This search looks for the biaxial strain in the (001) plane at which the density of Mn3GaN (Pm-3m) hits 7.706 g/cm³ to within 0.030 g/cm³, using PBEsol as implemented in VASP. Calculations can be done at -3, -1.5, 0 and +1.5 %, and at no other setting.

Our first setting is -3 %. It gives 8.248 g/cm³. The value so far is too high. Since stretching a crystal usually lowers its density, the next setting to try is -1.5 %, which gives 8.059 g/cm³.

A linear estimate from the last two runs points to about +1.3 %. We run at the closest available setting, +1.5 %, and get 7.696 g/cm³. That is within the tolerance, so the search ends here.

The runs described above are listed below in the order in which they were made.

| strain (%) | density (g/cm³) |
|---|---|
| -3 | 8.248 |
| -1.5 | 8.059 |
| 1.5 | 7.696 |